## Finding the pressure that gives TaMoSe4 (P2/m) a target lattice parameter b

This search asks at which pressure the lattice parameter b of TaMoSe4 (P2/m) reaches 3.3785 Å, within 0.0008 Å. rev-vdW-DF2 calculations in VASP 6.6.1 answer it. Runs exist only at the following settings: 0, 0.5, 1 and 1.5 GPa.

We start at 1 GPa and obtain 3.3845 Å.

Because the value is too high and pressure usually shortens the lattice parameters, the search chooses 1.5 GPa next. That run returns 3.3790 Å.

This value falls within the tolerance of the target, so the search ends here after two runs.